Goal: pick, from 13 crystals that contain boron, a crystal with a band gap of 1.810 eV within 0.100 eV. The band gap comes from HSE06@PBE runs in GPAW, one candidate at a time. The crystal structures come from an earlier relaxation with rev-vdW-DF2.

We have the mean atomic mass for all candidates in advance, as listed here.

```
candidate    structure  mean atomic mass (u)
GaBS2            P-6m2                  36.2
InBN2             Pmmn                  38.4
AlB3P2N2          P3m1                  18.7
AlB3N4              Pm                  14.4
GaB3AsN3            Cm                  27.4
BAs        zinc blende                  42.9
B2CS              P3m1                  16.4
Y2GaBN4           Pmm2                  39.3
B2PN              Pmm2                  16.7
AlBN2             Pmmn                  16.5
AlB3P2N2            Cm                  18.7
B2SeC             P3m1                  28.2
InBN2             Cmm2                  38.4
```

The choice draws on earlier results for crystals that contain boron: where the mean atomic mass is higher, the band gap is mostly smaller. We start with Y2GaBN4, which gives 1.271 eV. Too low. The next choice is GaBS2, with a lower mean atomic mass of 36.2 u, and it returns 2.092 eV. Too high. The next choice is InBN2 (Pmmn), with a higher mean atomic mass of 38.4 u, and it returns 1.719 eV. This crystal satisfies the target of 1.810 eV within the tolerance, and the search closes after three runs.